At which pressure does the density of MgZn2O3 (P3m1) reach 4.69 g/cm³ within 0.01 g/cm³? Determined by calculations with PBE in SIESTA. Of all settings, only 0, 2, 4 and 6 GPa can be used for runs.

Run 1 at 0 GPa: 4.55 g/cm³.

It is known that pressure raises the density. With the value too low, this favours 4 GPa, which gives 4.69 g/cm³. That matches 4.69 g/cm³ within tolerance, and the search stops here, after two runs.